### Matching a target formation energy within a set of crystals of space group R32

This search examines 10 crystals of space group R32 for a formation energy of -1.6405 eV/atom, with a tolerance of 0.1000 eV/atom. Each candidate is calculated individually with SevenNet-l3i5, using SevenNet.

For each candidate, the mean nearest-neighbour distance is available from earlier calculations. The values are as follows.

```
candidate    mean nearest-neighbour distance (Å)
NbCrWN3                                     2.13
BaTiAl2O6                                   1.93
PtRu5                                       2.67
Ca2Au3Sb3O8                                 2.22
BaZrAl2O6                                   2.01
BaHfAl2O6                                   2.01
ScInO3                                      2.12
GaInO3                                      2.06
ZnSiO3                                      1.86
CsBe2BO3F2                                  1.64
```

For crystals of space group R32, earlier results indicate that the formation energy is mostly higher where the mean nearest-neighbour distance is larger. This trend is used to choose the next candidate.

Starting with BaHfAl2O6, one obtains a formation energy of -2.8481 eV/atom. This is too low, so a crystal with a larger mean nearest-neighbour distance is taken next. The choice is Ca2Au3Sb3O8, with a mean nearest-neighbour distance of 2.22 Å, and it gives -1.0020 eV/atom. A straight line through the last two results puts the target at a mean nearest-neighbour distance of about 2.15 Å. Of the remaining candidates, NbCrWN3 comes closest, at 2.13 Å, and gives -0.4547 eV/atom. For NbCrWN3 the result departs from the target rather than approaching it. The mean nearest-neighbour distance therefore cannot be the sole guide, and further candidates are examined. As the result exceeds the target, the next candidate should have a smaller mean nearest-neighbour distance. GaInO3, at 2.06 Å, is chosen and yields -1.6524 eV/atom. Accordingly, this is the crystal sought, and the search is concluded.